**Finding the share of Cd replaced by Mg that gives ZnCd3Te4 (Cm) a chosen effective hole mass**

The question here is at which share of Cd replaced by Mg the effective hole mass of ZnCd3Te4 (Cm) reaches 0.292 mₑ, to within 0.006 mₑ. We answer it with HSEsol calculations in VASP 6.6.1. The structures themselves come from an earlier relaxation with PBEsol, not from the method used for the properties. The available settings are 0, 33.3, 66.7 and 100 %. Any answer therefore has to be one of these values.

Our first calculation is at 0 %. The result is 0.265 mₑ. We started at the edge of the range of settings. That result was too low, which left only the settings on one side as candidates. Of these, 66.7 % came next, with a result of 0.385 mₑ. With the target between the values found at 0 % and 66.7 %, 33.3 % is a sensible next choice, as it lies between them. It yields 0.289 mₑ. The value is within the tolerance, which completes the search after three runs.

For reference, all of these runs are collected in the following table, in the order they were carried out.

| share replaced (%) | hole mass (mₑ) |
|---|---|
| 0 | 0.265 |
| 66.7 | 0.385 |
| 33.3 | 0.289 |